PBE calculations in VASP are used to find at which biaxial strain in the (0001) plane the mean nearest-neighbour distance of Ge3N4 (P6_3/m) equals 1.8601 Å, within 0.0010 Å. Calculations can be carried out only at the following settings: 0, +1, +2 and +3 %.

At 0 %, the first run gives 1.8520 Å. It is known that stretching a crystal usually moves its atoms apart. With the current value too low, the search moves to +2 %, and the run returns 1.8657 Å. From a linear estimate through the last two runs, the target lies near +1.2 %. The run at +1 %, the closest available, gives 1.8597 Å. Here the result falls within the tolerance, which concludes the search.